## A search over films with (001) faces that contain arsenic for a given surface energy

Using MACE-MPA-0 in MACE, the surface energy of 9 films with (001) faces that contain arsenic is calculated one at a time until one comes to 0.39 J/m², within 0.03 J/m². Here is the mean nearest-neighbour distance of each candidate, as known from earlier calculations:

```
candidate        crystal structure    film  mean nearest-neighbour distance (Å)
YAs(001)                 rock salt  14.6 Å                                 2.88
SnAs(001)                rock salt   8.6 Å                                 2.81
RhAs2(001)                  P2_1/c   5.6 Å                                 2.43
VAs(001)                      Pnma   9.4 Å                                 2.44
CoAs(001)                     Pnma  11.7 Å                                 2.32
Li2MnCoAs2(001)              P-4m2   6.2 Å                                 2.53
ZnAs(001)                     Pbca  11.5 Å                                 2.46
PdAs2(001)                    Pa-3  12.0 Å                                 2.46
InAs(001)                rock salt  17.3 Å                                 2.82
```

Among films with (001) faces that contain arsenic, a larger mean nearest-neighbour distance has mostly gone with a lower surface energy in earlier results. That helped decide which candidate to try.

1. I started with RhAs2(001), which gave 0.89 J/m².
2. Too high, so the search moved to a larger mean nearest-neighbour distance. The next candidate, SnAs(001) with 2.81 Å, gave 0.39 J/m².

That matches the target of 0.39 J/m² within the tolerance, so this is the crystal I was looking for. It took two runs to find it.